Target: a volume per atom of 14.058 Å³ for Fe2Se3O9 (P6_3/m), within 0.020 Å³. The strain along [0001] under uniaxial stress is varied. Runs use r2SCAN in VASP 6.6.1. Runs are available only at -1.5, 0, +1.5 and +3 %.

The search starts at 0 %. The result is 14.188 Å³. The value is too high, and stretching a crystal usually gives it more volume. So -1.5 % comes next. It gives 14.066 Å³. This meets the target of 14.058 Å³. No further runs.